### Finding a target minimum direct gap among crystals of space group C2/m that contain nitrogen

This search looks for a crystal with a minimum direct gap of 1.00 eV, within 0.02 eV, among 9 crystals of space group C2/m that contain nitrogen. Each candidate in turn gets a PBE calculation in SIESTA.

Earlier calculations provide the following values of the volume per atom for the candidates.

| candidate | volume per atom (Å³) |
|---|---|
| Y2Sc2InN5 | 13.2 |
| Sc3In2N5 | 12.2 |
| Sr2NbInN4 | 14.6 |
| Y2Sc2GaN5 | 12.7 |
| ScBiN2 | 14.6 |
| Sc3AlN4 | 10.8 |
| Y2Sc2AlN5 | 12.4 |
| ScGaN2 | 10.8 |
| Sc3InN4 | 12.0 |

For crystals of space group C2/m that contain nitrogen, earlier results indicate that the volume per atom and the minimum direct gap mostly move in opposite directions. The search therefore picks candidates by their volume per atom.

A calculation on Sc3InN4 opens the search and returns 1.46 eV. To bring the result down toward the target, we choose a larger volume per atom: Sr2NbInN4 with 14.6 Å³, giving 1.00 eV. With this result, the crystal matches the target, and the search finishes.